Setting the band gap of HfSeS (P3m1) by varying the shear strain between [1-100] and [0001]

Calculations with LDA in FLEUR MaX-R8.1 are used to find the shear strain between [1-100] and [0001] at which HfSeS (P3m1) has a band gap of 0.363 eV, to within 0.005 eV. Relaxation of the structures had been carried out beforehand with PBE+D3(BJ). No settings other than 0, +2.25, +4.5 and +6.75 % were considered in the runs.

At 0 %, the first run yields 0.397 eV. A value that is too high was obtained in the first run, which used the extreme setting. Only one side is therefore left, and +4.5 % is run next, giving 0.323 eV. From the last two runs, a straight line suggests about +2.1 %. The closest setting available is +2.25 %, which yields 0.360 eV. The target of 0.363 eV is met within the tolerance, and the search is stopped.